Finding a crystal with a chosen elastic constant C33 among crystals of space group P4/mmm

Among 11 crystals of space group P4/mmm, we are looking for one whose elastic constant C33 is 150.2 GPa, to within 10.0 GPa. Each candidate is calculated in turn with SevenNet-l3i5 in SevenNet 0.13.0.

From earlier calculations, we already know the volume per atom of each candidate. The table below lists these values.

<table>
<tr><th>candidate</th><th>volume per atom (Å³)</th></tr>
<tr><td>ScAlP2</td><td>17.64</td></tr>
<tr><td>NbCo2Rh</td><td>13.15</td></tr>
<tr><td>LiScCu2O4</td><td>10.39</td></tr>
<tr><td>BaSiB12</td><td>10.64</td></tr>
<tr><td>Sr2YNbO6</td><td>15.16</td></tr>
<tr><td>BaAl4Si3</td><td>21.63</td></tr>
<tr><td>Ba2SrZr3O9</td><td>15.20</td></tr>
<tr><td>BaHf2PbO6</td><td>14.61</td></tr>
<tr><td>Ti2CN</td><td>9.96</td></tr>
<tr><td>Al2CoIr</td><td>12.52</td></tr>
<tr><td>WMoO6</td><td>14.33</td></tr>
</table>

For crystals of space group P4/mmm, earlier results point to an opposite trend: a larger volume per atom mostly means a lower elastic constant C33. That trend guides our choice.

The search opens with BaSiB12, whose calculated elastic constant C33 is 314.3 GPa. That is too high, so next we take a crystal with a larger volume per atom: WMoO6, whose volume per atom is 14.33 Å³. It gives 541.6 GPa. Here the rule of thumb did not hold, since WMoO6 moved the result away from the target. The volume per atom is only part of the picture, and the search continues. We are too high, which points to a crystal with a larger volume per atom. With 17.64 Å³, ScAlP2 fits, and it gives 143.6 GPa. With that, this crystal meets the target of 150.2 GPa, and no further candidates need checking.